The task is to find the biaxial strain in the (10-10) plane that brings the volume per atom of SiC (P3m1) to 10.67 Å³, within 0.01 Å³. Each run is a calculation with PBE in VASP. Runs are possible at 0, +0.5, +1 and +1.5 %, and at no other setting.

We begin at 0 %. The result is 10.50 Å³. The current value is too low. We recall that stretching a crystal usually gives it more volume. This points to +0.5 % as the next setting, and the calculation gives 10.59 Å³. A straight line through the last two runs reaches the target at about +0.94 %. The nearest available setting is +1 %. It gives 10.67 Å³. That value falls within the tolerance, and the search stops here.